Target: a volume per atom of 28.96 Å³ for Cd3HgSe4 (Pm), within 0.20 Å³. Calculations with PBE in GPAW 26.7.0 search over share of Se replaced by S. The search is limited to runs at 0, 25, 50, 75 and 100 %.

The first run, at 50 %, gives 27.98 Å³. This is below the target. To find the direction, a second run follows at 25 %, giving 28.91 Å³. That is close enough to 28.96 Å³, within tolerance, so no further run is made.